Which of 12 crystals that contain lithium has a longitudinal speed of sound of 4.042 km/s, to within 0.200 km/s? We calculate the longitudinal speed of sound with PET-MAD-S 1.6 in UPET 0.3.1, one candidate at a time.

For reference, the table below lists the mean nearest-neighbour distance of every candidate, taken from earlier calculations.

```
candidate    structure  mean nearest-neighbour distance (Å)
LiCuHgPbTe4        I-4                               2.6669
LiF          rock salt                               2.0027
Li2CdSiSe4         I-4                               2.4009
LiInS2            P3m1                               2.4085
LiInW2O6         Fm-3m                               2.1255
Li4AgI5           R-3m                               3.0017
NaLiSn4As4        P2/m                               2.7360
LiAl2AgS4          I-4                               2.3231
LiIn3Sb2Te2      P-4m2                               2.7947
NaLiSi4N6           Cm                               1.7933
Li3AgB4C4         P2/m                               1.8726
Li2Al3Ag3         Pmmn                               2.7203
```

Earlier results for crystals that contain lithium show that those with a larger mean nearest-neighbour distance mostly have a lower longitudinal speed of sound. This guides the choice of the next candidate.

The search begins with LiAl2AgS4, which gives 5.291 km/s. Too high. The next candidate, LiInS2, has a larger mean nearest-neighbour distance (2.4085 Å) and gives 4.143 km/s. So this crystal is the answer, matching 4.042 km/s closely enough.